**Finding a crystal with a target Fermi velocity among crystals of space group Pmm2**

This search targets a Fermi velocity of 6.132 ×10⁵ m/s (within 0.200 ×10⁵ m/s) among 8 crystals of space group Pmm2. I calculate candidates one by one with optB88-vdW in VASP.

The mean nearest-neighbour distance of each candidate is known from earlier calculations and is listed in the table below.

```
candidate	mean nearest-neighbour distance (Å)
NbMoN2	2.21
VWC2	2.16
AlAsPN	2.10
NiPdSi2	2.38
NiIrSi2	2.38
AlBPN	1.80
Si2SnC	2.12
LuYZrTa	3.10
```

Since earlier results for crystals of space group Pmm2 mostly pair a larger mean nearest-neighbour distance with a lower Fermi velocity, I use the mean nearest-neighbour distance to pick which candidate to try.

I begin with AlBPN and find a Fermi velocity of 7.913 ×10⁵ m/s. With the result above the target, I move to Si2SnC, whose mean nearest-neighbour distance of 2.12 Å is larger. The calculation gives 8.051 ×10⁵ m/s. The result for Si2SnC moved away from the target, against the rule of thumb, so the mean nearest-neighbour distance is not all that matters. With the result above the target, I move to NiPdSi2, whose mean nearest-neighbour distance of 2.38 Å is larger. The calculation gives 6.170 ×10⁵ m/s. This crystal is the one sought, as its value is close enough to 6.132 ×10⁵ m/s to meet the tolerance.